Finding the right biaxial strain in the (001) plane for a chosen in-plane stress in Hf3NbO8 (P-4m2)

We look for the biaxial strain in the (001) plane that gives Hf3NbO8 (P-4m2) an in-plane stress of -11.4 GPa, within 1.0 GPa. Each run is a PET-OMat-S calculation in UPET. Runs were possible at a fixed set of settings only. These were -2, -1, +1 and +2 %.

The search begins at +1 %, with a result of 5.3 GPa. The search tries -2 % next and gets -11.5 GPa. The reason for this choice is simple. The value was too high, and more stretching needs more tensile stress. This is close enough to the target of -11.4 GPa. The search stops after two runs. The runs suggest, by interpolation, that -11.4 GPa itself is reached at about -1.98 %.